Which pressure yields the wanted minimum direct gap in CrI3 (BiI3 type)

The goal is the pressure at which CrI3 (BiI3 type) has a minimum direct gap of 1.13 eV, to within 0.01 eV. Each run uses PBE+D3(BJ) in the unnamed code. Calculations can be done for 0, 0.3, 0.7, 1.5 and 3 GPa and for no other setting.

Start at 0 GPa. This gives 1.18 eV. The result is too high, and the first run sat at the edge of the range. So only one direction is left. Running 0.3 GPa gives 1.17 eV. A straight line through the last two runs reaches the target near 1.50 GPa. The nearest available setting is 1.5 GPa, which gives 1.13 eV. That is within the tolerance, so no further run is needed. Total: three runs.

The table lists all runs in the order they were made.

```
pressure (GPa)  minimum direct gap (eV)
0                                  1.18
0.3                                1.17
1.5                                1.13
```